I search for the biaxial strain in the (100) plane that brings the strain normal to the plane of PbTiO3 (P4mm) to -0.54 % ± 0.10 %, calculating with PBEsol in GPAW 26.7.0. Runs are available at -1.5, -0.75, +0.75 and +1.5 % and at no other settings.

Run one, at -1.5 %: 1.10 %. So far the result is too high. Because a crystal that is stretched in a plane usually gets thinner across it, the next run used +0.75 %. It gives -0.55 %.

The value is close enough to -0.54 %, so I end the search after two runs. By interpolation, the setting for exactly -0.54 % is about +0.736 %.